Here the aim was an effective hole mass of 0.13 mₑ, within 0.03 mₑ, among 13 crystals that contain sulfur. Each candidate was calculated in turn at the PBEsol level in the unnamed plane-wave code. Below, the candidates are listed together with their minimum direct gap, taken from earlier calculations.

<table>
<tr><th>candidate</th><th>minimum direct gap (eV)</th></tr>
<tr><td>NaBiS2 (I4_1/amd)</td><td>0.91</td></tr>
<tr><td>Cd2SeS (R3m)</td><td>0.63</td></tr>
<tr><td>Zn3HgTe3S (Pmm2)</td><td>0.50</td></tr>
<tr><td>Mg2CdSeS2 (Cmc2_1)</td><td>2.28</td></tr>
<tr><td>Zn3CdSe2S2 (R3m)</td><td>1.21</td></tr>
<tr><td>Li3PS4 (Pmn2_1)</td><td>2.68</td></tr>
<tr><td>CaZr2PbS6 (Pmm2)</td><td>0.77</td></tr>
<tr><td>Ga2TeSeS (Cc)</td><td>1.83</td></tr>
<tr><td>Mg4As2S (P-6m2)</td><td>0.64</td></tr>
<tr><td>Zn3CdSeS3 (R3m)</td><td>1.43</td></tr>
<tr><td>MgAg2SnS4 (I-42m)</td><td>0.42</td></tr>
<tr><td>Zn3TeSeS (Imm2)</td><td>1.05</td></tr>
<tr><td>KAuS (Cmcm)</td><td>2.14</td></tr>
</table>

For crystals that contain sulfur, earlier results indicate that the effective hole mass is mostly larger where the minimum direct gap is larger. This served as a guide in the search.

With Zn3CdSe2S2 as the first candidate, the effective hole mass is 0.26 mₑ. With the value above the target, we turned to NaBiS2, whose minimum direct gap is smaller at 0.91 eV, giving 0.13 mₑ. The search among crystals stopped here, with the sought crystal identified after two runs.